We ask at which strain along [0001] under uniaxial stress the uniaxial stress of ZrTiGe2 (R-3m) reaches 1.0 GPa, within 0.1 GPa. We answer this with PET-MAD-S 1.6 calculations in UPET 0.3.1. Calculations are available only at -1.6, -0.8, +0.8 and +1.6 %.

We start at +0.8 %. This gives 0.5 GPa.

The result to date is too low. The next step follows from the fact that more stretching needs more tensile stress. Setting +1.6 % gives 1.0 GPa. This agrees with the target within the tolerance, and the search ends.